For Pd (fcc), the thickness of a film with (311) faces giving a mean nearest-neighbour distance of 2.640 Å within 0.003 Å is located with MEAM calculations in LAMMPS. The settings available for runs are limited to 3.5, 5.8, 8.2 and 10.5 Å.

A first run is made at 10.5 Å, giving 2.700 Å.

A result above the target was obtained at the very first setting, which lay at one end of the range. Only one direction was therefore left open, and 5.8 Å was run next, giving 2.682 Å.

Not far enough yet. The next run is made further on, at 3.5 Å, and gives 2.642 Å.

The target of 2.640 Å is thus met within the tolerance, and the search is concluded after three runs.

The runs are summarised in the following table, in order of execution.

```
thickness (Å)  mean nearest-neighbour distance (Å)
10.5                                         2.700
5.8                                          2.682
3.5                                          2.642
```